My question here is simple: what biaxial strain in the (001) plane brings the volume per atom of SiGe (zinc blende) to 22.444 Å³, give or take 0.040 Å³? To find out, I ran PBE calculations in CP2K 2026.2. I could only run the calculations at -0.75, 0, +0.75 and +1.5 %, so the answer has to come from those settings.

The first calculation, at 0 %, comes out at 22.104 Å³. So far the value was too low. It is well established that stretching a crystal usually gives it more volume, so the next setting to try was +0.75 %, and it gave 22.321 Å³. A straight line through the last two runs reaches the target at about +1.18 %. The nearest setting available is +1.5 %, and it gives 22.537 Å³. So the target of 22.444 Å³ cannot be hit with the settings on offer. It lies between the results for the neighbours +0.75 % and +1.5 %, neither within the tolerance. The best of the two is +1.5 %, with 22.537 Å³. If the value changed in a straight line between them, it would reach the target at about +1.18 %.